## Finding the strain along [0001] under uniaxial stress that gives GaCuTeS (R3m) a chosen uniaxial stress

We look for the strain along [0001] under uniaxial stress at which GaCuTeS (R3m) has a uniaxial stress of 1.92 GPa, within 0.20 GPa, using PBEsol in GPAW. We can run the calculations at -2, -1, +1 and +2 %, and at no other settings.

We start at +1 % and obtain 1.10 GPa. Our value is too low. It is known that more stretching needs more tensile stress. Following that, we try +2 % and obtain 2.02 GPa. The result lies within the tolerance, and the search is done after two runs.